Which strain along [010] under uniaxial stress yields a density of 9.757 g/cm³ (within 0.008 g/cm³) for NiCu (C2/m)? We answer with LDA calculations in VASP 6.6.1. The set of possible settings consists of -2.4, -1.2, 0, +1.2 and +2.4 % and nothing in between.

We begin with 0 %. The result is 9.719 g/cm³.

We know that stretching a crystal usually lowers its density. With the current value too low, this points to −1.2 %, which yields 9.760 g/cm³.

We accept this result, since it falls within the tolerance around the target 9.757 g/cm³. The search ends after two runs.